### Finding the strain along [001] under uniaxial stress that gives LaIrGe (I4_1md) a chosen transverse strain

For LaIrGe (I4_1md) I look for the strain along [001] under uniaxial stress at which the transverse strain comes to -0.35 %, within 0.08 %, using PBEsol calculations in CP2K 2026.2. Runs are possible at -1.6, -0.8, +0.8 and +1.6 %, and at no other settings.

Starting at -0.8 %, I find 0.37 %.

I have a value that is too high. Because a crystal that is stretched in one direction usually shrinks across it, the next setting to try is +0.8 %, and it yields -0.40 %.

That meets the target -0.35 % within the tolerance, and I stop.

Interpolated between the runs, the setting for exactly -0.35 % comes to about +0.696 %.